The question was which of 11 crystals that contain yttrium had a longitudinal speed of sound of 7.208 km/s, within 0.100 km/s. The longitudinal speed of sound was calculated for one candidate at a time with PBEsol in VASP.

The following table gives the known mean atomic mass of each candidate.

| candidate | structure | mean atomic mass (u) |
|---|---|---|
| LuYPt2Sb2 | P-4m2 | 149.59 |
| Y2AlInN4 | R3m | 46.96 |
| YVAl6 | I4mm | 37.72 |
| YPtBi | half-Heusler | 164.32 |
| YAl2InN4 | I-4 | 39.21 |
| YScInN3 | Imm2 | 48.45 |
| YAgSb2 | P4/nmm | 110.07 |
| YNi2Si2 | I4/mmm | 52.49 |
| YGaO3 | P3m1 | 41.33 |
| NaYSe2 | R-3m | 67.46 |
| LaYAl2O6 | P4/mmm | 37.78 |

The choice of candidates followed earlier results for crystals that contain yttrium, in which a higher mean atomic mass mostly came with a lower longitudinal speed of sound. YAgSb2 was calculated first. Its longitudinal speed of sound was 4.030 km/s. Too low. The search moved to a lower mean atomic mass and chose YVAl6, at 37.72 u, which gave 7.247 km/s. With this result the crystal sought was found, and no further candidates were calculated.